**Matching a required Debye temperature within a set of crystals that contain tantalum**

Which of 12 crystals that contain tantalum has a Debye temperature of 349 K, within 9 K? The Debye temperature is calculated with MACE-MPA-0+D3(BJ) in MACE, one candidate at a time. Known mean atomic mass for all candidates:

| candidate | mean atomic mass (u) |
|---|---|
| LaTaGe2O8 (I-4m2) | 49.43 |
| Ta2Zn2O7 (Fd-3m) | 54.97 |
| TaAgN2 (R-3m) | 79.21 |
| Li3TaNb2O9 (Cm) | 35.44 |
| ScTaNbAlO8 (Cm) | 39.48 |
| TaNbB2O8 (I-4m2) | 35.29 |
| Y2TaSbO8 (P2) | 50.71 |
| Ba2Ta2O7 (Fd-3m) | 68.05 |
| TaNbAg2O6 (R-3) | 58.56 |
| TaNb3Sb4 (Pmm2) | 118.34 |
| ScTa3O9 (Pnma) | 56.29 |
| LuTaSi2O8 (I-4) | 45.01 |

Guide for the search: among crystals that contain tantalum, the mean atomic mass and the Debye temperature have mostly moved in opposite directions in earlier results, a higher mean atomic mass going with a lower Debye temperature.

Began with Ta2Zn2O7 and got 452 K. The value is too high, so the next pick has a higher mean atomic mass. TaAgN2, with 79.21 u, gives 368 K. Too high, so next a crystal with a higher mean atomic mass: TaNb3Sb4 (mean atomic mass 118.34 u), which gives 340 K. This is the crystal sought (target 349 K). Search stopped after three runs.